This search looked for a crystal among 10 silver-doped crystals with a substitution energy of 1.301 eV, within 0.100 eV. The substitution energy was computed one candidate at a time, with SevenNet-l3i5 in SevenNet 0.13.0.

From earlier calculations, the distance to the site's neighbours of every candidate was already known. These values are listed below.

| candidate | crystal structure | defect | mean distance to neighbours (Å) |
|---|---|---|---|
| GaCuTe2 | R-3m | Ag-doped, cell of 28 atoms | 2.917 |
| Pd | fcc | Ag-doped, cell of 27 atoms | 2.822 |
| Li3Au | Fm-3m | Ag-doped, cell of 32 atoms | 2.752 |
| ZnPd6Pb | P4/mmm | Ag-doped, cell of 32 atoms | 2.850 |
| NaLiAl2O4 | C2/m | Ag-doped, cell of 32 atoms | 2.370 |
| NiCu | P4/mmm | Ag-doped, cell of 32 atoms | 2.608 |
| MgTa2O6 | P4_2/mnm | Ag-doped, cell of 36 atoms | 2.270 |
| ZnCd3SeS3 | Pm | Ag-doped, cell of 32 atoms | 2.605 |
| ZnCdTe2 | R3m | Ag-doped, cell of 28 atoms | 2.836 |
| Lu2MgS4 | spinel | Ag-doped, cell of 28 atoms | 2.554 |

Earlier results showed a trend for silver-doped crystals: those with a larger distance to the site's neighbours mostly had a lower substitution energy. This guided which candidate was tried.

The search began with Ag-doped NiCu. Its substitution energy came out as 0.347 eV. This was too low, so a crystal with a smaller distance to the site's neighbours was chosen next: Ag-doped Lu2MgS4, whose distance to the site's neighbours was 2.554 Å. It gave 2.851 eV. From a straight line through the last two results, the target corresponded to a distance to the site's neighbours of about 2.587 Å. Among the candidates left, Ag-doped ZnCd3SeS3 was nearest at 2.605 Å. Its result was 1.695 eV. The search was stopped because no untried candidate had a distance to the site's neighbours between 2.605 Å and 2.608 Å, which was the range where the results and the search rule placed the wanted crystal. The nearest value found was 1.695 eV, for Ag-doped ZnCd3SeS3.